Which pressure brings Si (P6_3/mmc) to the wanted density

The question was at which pressure the density of Si (P6_3/mmc) reaches 2.330 g/cm³, within 0.008 g/cm³. I answered it with SCC-DFTB calculations in DFTB+. Runs are possible at 0, 2, 4 and 8 GPa and at no setting in between.

At 4 GPa, the first result was 2.379 g/cm³. With the current value too high, and given that pressure raises the density, the sensible next step was 0 GPa. It produced 2.290 g/cm³.

Going by a straight line through the last two points, about 1.8 GPa should hit the target. The nearest setting, 2 GPa, gave 2.335 g/cm³. With that, the target of 2.330 g/cm³ is met within the tolerance, and the search is done.